To identify a crystal with a minimum direct gap of 1.89 eV (tolerance 0.10 eV) among 12 crystals that contain indium, G0W0@PBE calculations were run in VASP for one candidate at a time. These calculations were performed on structures previously relaxed with PBEsol.

The table below lists the mean atomic mass, known in advance for each candidate.

```
candidate   structure  mean atomic mass (u)
ScAl2InN4         I-4                  33.7
AlInO3             Cm                  38.0
Ga3InP4          P3m1                  56.0
SrLaInO4         I4mm                  57.9
AlGaIn2Te6         P1                 109.2
ScAlInN3         I4mm                  38.1
ScAlInN3         P3m1                  38.1
Al2InAsP2       I-4m2                  50.9
Al5InAs6         Pmm2                  58.3
Sc2GaInN4        Pmmm                  41.3
InBN2          Pmn2_1                  38.4
YAl2InO6        P-3m1                  35.4
```

The choice was guided by earlier results for crystals that contain indium, in which a higher mean atomic mass mostly went with a smaller minimum direct gap.

For ScAlInN3 (I4mm), the first crystal calculated, the result was 2.09 eV. The next candidate, Sc2GaInN4, was chosen for its higher mean atomic mass of 41.3 u, because the previous value was too high. It gave 0.78 eV. As the last result was too low, the search moved to a lower mean atomic mass and took InBN2 (38.4 u), giving 1.95 eV. This crystal was therefore the one sought, and the search ended.